For FeCoNi2B2 (Fmm2), we look for the strain along [010] under uniaxial stress that gives a uniaxial stress of 3.416 GPa, to within 0.700 GPa. Each run is a SevenNet-l3i5 calculation in SevenNet 0.13.0. We can carry out runs at -2.4, -1.2, +1.2 and +2.4 % and at no other settings.

The search opens with a run at +2.4 %, which gives 6.724 GPa. So far the value is too high. Physics gives a clear hint here: more stretching needs more tensile stress. Following that hint, we move to -1.2 % and obtain -3.841 GPa.

The last two points, joined by a straight line, reach the target at about +1.3 %. At +1.2 %, the nearest setting, the result is 3.524 GPa. This result lies within the tolerance, which completes the search.